**Finding the right share of Co replaced by Pt for a chosen lattice parameter a in Co4Si3Ge (R3)**

The goal is a lattice parameter a of 6.32 Å for Co4Si3Ge (R3), give or take 0.01 Å. The question is what share of Co replaced by Pt gets there. We use PBEsol calculations in VASP 6.6.1 to find out. Runs were possible at a fixed set of settings only. These were 0, 6.25, 12.5 and 25 %.

The first run is at 6.25 %. It gives 6.29 Å. This falls short of the target. A single run cannot show the trend, so we test 0 %. It gives 6.26 Å. A linear estimate puts the target at roughly 12.5 %. We try 12.5 %, the nearest setting, and get 6.32 Å. This is close enough to the target of 6.32 Å. The search stops after three runs.